Finding the pressure that gives AlB5N6 (Cm) a chosen mean nearest-neighbour distance

For AlB5N6 (Cm), we search for the pressure at which the mean nearest-neighbour distance equals 1.5762 Å within 0.0010 Å. All runs use PET-OMAD-S in UPET. The set of possible settings consists of 0, 4, 8 and 16 GPa and nothing in between.

We begin with 8 GPa. The result is 1.5651 Å. We know that pressure usually brings the atoms closer together. With the current value too low, this points to 4 GPa, which yields 1.5706 Å. The linear estimate from the last two runs points to about −0.1 GPa. We run at 0 GPa, the closest available setting, and obtain 1.5763 Å. We accept this result, since it falls within the tolerance around the target 1.5762 Å. The search ends after three runs.

The following table collects the runs in the sequence in which they are carried out.

```json
[
  {"pressure (GPa)": 8, "mean nearest-neighbour distance (Å)": 1.5651},
  {"pressure (GPa)": 4, "mean nearest-neighbour distance (Å)": 1.5706},
  {"pressure (GPa)": 0, "mean nearest-neighbour distance (Å)": 1.5763}
]
```